Suppose we want the maximum zone-centre phonon frequency without LO shift of ZnCdTeSe (Pmm2) to be 194.0 cm⁻¹, within 0.5 cm⁻¹. At which biaxial strain in the (100) plane does this happen? We find out through calculations with BLYP+D3, run in SIESTA. Only -2.4, -1.6, -0.8 and 0 % are available as settings for the runs, and any answer must be chosen from among them.

A first run at -2.4 % gives us 200.3 cm⁻¹. Since the first run sat at the edge of the available settings and its value was too high, all remaining candidates lie on one side. Of these, -1.6 % comes next, and it gives 197.2 cm⁻¹. If we draw a straight line through the two most recent results, it meets the target near -0.77 %. We therefore run at -0.8 %, the closest available setting, and get 193.9 cm⁻¹. The result lies within the tolerance, which means the search is finished. Reaching 194.0 cm⁻¹ took three runs.